### Finding the biaxial strain in the (11-20) plane that gives Mg (hcp) a target maximum zone-centre phonon frequency without LO shift

For Mg (hcp), we look for the biaxial strain in the (11-20) plane at which the maximum zone-centre phonon frequency without LO shift comes to 257.24 cm⁻¹ within 2.00 cm⁻¹. All runs use MEAM and are done in LAMMPS 22 Jul 2025. Runs can be done at -3.6, -2.4, -1.2 and 0 %, but not at any setting in between or beyond.

The search begins at −2.4 %, with a result of 269.37 cm⁻¹. We are above the target, and with only one run we cannot say which way to go. Trying −3.6 % gives 281.32 cm⁻¹. A straight line through the last two runs reaches the target at about −1.2 %. The nearest available setting is −1.2 %, which gives 258.49 cm⁻¹. That falls close enough to 257.24 cm⁻¹, and the search is done.